Target: a mean nearest-neighbour distance of 2.7696 Å for LuAuSn (P6_3mc), within 0.0020 Å. Setting: pressure. Method: PBEsol in GPAW 26.7.0. Calculations are available only at 0, 1.5, 3, 4.5 and 6 GPa.

We start at 0 GPa. This gives 2.8133 Å. So far the value is too high. The next setting is 1.5 GPa, chosen because pressure usually brings the atoms closer together. It gives 2.8012 Å.

Drawing a straight line through the last two results points to about 5.4 GPa. At the nearest setting, 6 GPa, the result is 2.7703 Å. It matches the target of 2.7696 Å within the tolerance. No further runs are needed.